### Adjusting biaxial strain in the (110) plane to reach a target strain normal to the plane for Ba2TiNbO6 (P4/mmm)

To identify the biaxial strain in the (110) plane giving a strain normal to the plane of 0.717 % (tolerance 0.100 %) for Ba2TiNbO6 (P4/mmm), we performed LDA calculations in SIESTA 5.4.2 at several settings. Runs are available at -2, -1, +1 and +2 % and at no other settings.

The first run, at +1 %, gives -0.661 %. Given that a crystal that is stretched in a plane usually gets thinner across it, and that the value found so far is too low, the search continues at -2 %. The result there is 1.409 %. From the last two runs, a linear estimate puts the target at approximately -1.0 %. At -1 %, the closest available setting, the value is 0.683 %. With the target of 0.717 % now matched within the tolerance, the search ends after three runs.

All runs described above are summarised below, in the order in which they were performed.

| strain (%) | normal strain (%) |
|---|---|
| 1 | -0.661 |
| -2 | 1.409 |
| -1 | 0.683 |